# Setting biaxial strain in its plane to reach a chosen film height in TaSnS4 (single layer)

This brief records a search for the biaxial strain in its plane that brings the film height of TaSnS4 (single layer) to 2.786 Å, to within 0.005 Å, using PET-MAD-S 1.6 as implemented in UPET 0.3.1. Calculations are available only at the following settings: 0, +1, +2 and +3 %.

The run at +3 % returns 2.748 Å. An extreme setting was used for the first run, and the resulting value fell short of the target. The remaining settings all lie on one side of it. Of these, +1 % came next and gave 2.818 Å.

The straight line through the previous two results meets the target at about +1.9 %. Taking the nearest available setting, +2 %, the value obtained is 2.783 Å. The target is thereby reached within the tolerance, which ends the search after a total of three runs.